PET-OMat-S calculations in UPET 0.3.1 locate the biaxial strain in the (001) plane that gives Si14GeSn (P-42m) a mean nearest-neighbour distance of 2.382 Å, within 0.002 Å. We can run calculations only at -1.6, -0.8, 0, +0.8 and +1.6 %.

Starting at 0 %, the result is 2.390 Å.

The current result is too high, and stretching a crystal usually moves its atoms apart. The search therefore tries -0.8 % next and obtains 2.383 Å.

The result lies within the tolerance, which ends the search after two runs.